The goal is the share of Se replaced by Te at which W3MoSe4S4 (Pm) has a formation energy of −0.67 eV/atom, to within 0.01 eV/atom. Each run uses r2SCAN+D3(BJ) in VASP 6.6.1. Only 0, 25, 50, 75 and 100 % are open to calculation.

Start at 25 %. This gives −0.74 eV/atom. That is too low. One run does not show which way to go, so we try 75 %. This gives −0.61 eV/atom.

A linear estimate from the last two points gives about 52 %. We run the closest available setting, 50 %, and get −0.67 eV/atom. That is within the tolerance, so no further run is needed. Total: three runs.

Below is every run so far, listed in order of execution.

| share replaced (%) | formation energy (eV/atom) |
|---|---|
| 25 | −0.74 |
| 75 | −0.61 |
| 50 | −0.67 |